Our question: at what share of Lu replaced by Zr does the shear modulus of LuB2 (P6/mmm) reach 229.4 GPa, within 3.0 GPa? We answer it with PBEsol calculations in VASP 6.6.1. Our choice is limited to 0, 33.3, 66.7 and 100 %. Any other setting is outside what we can compute.

We begin with a run at 0 %. It returns 183.7 GPa. The first run sat at the edge of the available settings. Its result was too low, so every remaining candidate lies on one side. We try 66.7 % and get 227.8 GPa. That meets the tolerance. No further runs are needed.